At what biaxial strain in the (11-20) plane does the strain normal to the plane of GaInN2 (P3m1) come to 1.374 %, within 0.200 %? Calculations with PET-OMAD-S in UPET answer this. The available settings are limited to -3, -1.5, +1.5 and +3 %.

The first calculation is done at −3 %. It comes out at 2.883 %. Our current value is too high, and a crystal that is stretched in a plane usually gets thinner across it. The search therefore moves to +1.5 %, which gives −1.150 %.

A linear estimate from the last two runs points to about −1.3 %. The nearest setting we can use is −1.5 %, and it gives 1.350 %. The result falls within the tolerance, so the search is finished after three runs.